At which biaxial strain in the (001) plane does the volume per atom of HfTi2IrSi4 (Pm) reach 15.052 Å³, within 0.020 Å³? Calculations with PBE in VASP are used to find out. Runs can be done only at -1.2, 0, +1.2 and +2.4 %, and at no other settings.

The search opens with a run at +2.4 %. The result is 15.479 Å³. The current value is too high. It is known that stretching a crystal usually gives it more volume, so 0 % is the sensible next setting. It gives 15.178 Å³. A straight line through the last two runs reaches the target at about -1.0 %. The nearest available setting is -1.2 %, which gives 15.062 Å³. That is within tolerance of the target, so the search stops here after three runs.